Suppose a volume per atom of 14.5 Å³ is required, within 0.4 Å³. Which of 14 crystals that contain manganese provides it? We calculate candidates one at a time, using VASP 6.6.1 with LDA. For every candidate, the mean atomic mass is known in advance:

```
candidate   structure  mean atomic mass (u)
Lu2MnAlO6      P4/mmm                 52.79
MgMn2Se4       spinel                 64.30
MnNi2Sb      P4_2/mmc                 73.52
MnFeGe       P6_3/mmc                 61.14
MnFe3CoNi        P4mm                 56.68
MnIrSi           Pnma                 91.75
HfMnN2           P3m1                 65.36
Mn2Co4GeSb       R-3m                 67.50
Mn6ZnInN2      P4/mmm                 53.78
Mn2Co4SiSb       R-3m                 61.93
MnPbAsP          P3m1                 92.01
MnGaPt       P6_3/mmc                106.58
Mn2Co4SnSb       R-3m                 73.26
MnW3             R-3m                151.61
```

To guide the choice, we use a trend from earlier results for crystals that contain manganese: those with a higher mean atomic mass mostly have a larger volume per atom.

The first candidate is Mn2Co4SiSb, whose volume per atom comes out as 11.5 Å³. To bring the value up, the next candidate has a higher mean atomic mass: MnIrSi (91.75 u). It returns 13.1 Å³. From a linear estimate, the target corresponds to a mean atomic mass near 117.84 u. The closest remaining crystal is MnGaPt, at 106.58 u, and its result is 13.7 Å³. As the value falls short of the target, the next candidate should have a higher mean atomic mass. This is MnW3, at 151.61 u, which gives 14.4 Å³. With this crystal the search ends after four runs.